For Ca3SiO (Imma) I wanted the share of Si replaced by Ge at which the band gap reaches 0.32 eV, within 0.01 eV. I searched for it with rSCAN calculations in VASP. I took the crystal structures as relaxed with PBEsol and did not relax them again. The available settings are 0, 25, 50, 75 and 100 %. No runs are possible between or beyond these values.

I began with a run at 25 % and got 0.28 eV. The result lies below the target, but one run says nothing about the direction, so I added a run at 75 %. That gave 0.32 eV. Since this lies within the tolerance, no further runs were needed. The search took two runs in total.